PBE calculations in VASP are used to find the biaxial strain in the (001) plane at which the strain normal to the plane of SiGeSnN4 (Pm) equals 1.750 % to within 0.200 %. Runs are available at -2, -1, +1 and +2 % and at no other settings.

The first run, at +2 %, gives -1.654 %.

The value obtained so far is too low. Since a crystal that is stretched in a plane usually gets thinner across it, the next run uses -1 %, which gives 0.810 %.

A straight line through the last two runs reaches the target at about -2.1 %. The nearest available setting is -2 %, which gives 1.631 %.

With this result inside the tolerance, we stop after three runs.

Below is a summary of all runs described in this section, in the order in which they were carried out.

```
strain (%),normal strain (%)
2,-1.654
-1,0.810
-2,1.631
```